Among 14 crystals of space group P1, we seek one whose density is 14.163 g/cm³, within 0.400 g/cm³. Calculations with PET-MAD-S 1.6 in UPET check the candidates one at a time. The mean atomic mass of every candidate is already known. The table lists it.

| candidate | mean atomic mass (u) |
|---|---|
| GeSnSeS3 | 61 |
| GaInAu2S6 | 77 |
| Al2GaIn3As4P2 | 69 |
| Li4Ge2Se5S | 50 |
| In4Se5S | 89 |
| Ga2In4Sb3AsP2 | 92 |
| BPO4 | 18 |
| Al4In6SbAs8P | 77 |
| Al7GaP4N4 | 27 |
| ZnCu2GeTe2Se2 | 85 |
| PdPt7Si7Ge | 109 |
| Ta2NbW3C5 | 97 |
| AlInB6As4P4 | 39 |
| Si6Ge3Sn2C | 53 |

For crystals of space group P1, earlier results point one way. When the mean atomic mass is higher, the density is mostly higher too. That helps decide which candidate to try. The search begins with Al2GaIn3As4P2. The calculation gives 4.668 g/cm³. To bring the value up, we need a higher mean atomic mass. Ta2NbW3C5 has 97 u and gives 14.204 g/cm³. So the search has found its crystal. It took two runs.